The volume per atom of Ga3InCd2O8 (R-3m) as a function of biaxial strain in the (0001) plane

The question is at which biaxial strain in the (0001) plane the volume per atom of Ga3InCd2O8 (R-3m) reaches 12.357 Å³, within 0.030 Å³. Calculations with PBEsol in Quantum ESPRESSO 7.5 answer it. Calculations are available only at -1.2, 0, +1.2 and +2.4 %, so the answer must be chosen from these settings.

In the first run, at 0 %, the value obtained is 11.991 Å³.

The value so far is too low. Since stretching a crystal usually gives it more volume, the next run uses +2.4 %, which gives 12.344 Å³. This meets the target of 12.357 Å³ within the tolerance, and no further runs are needed.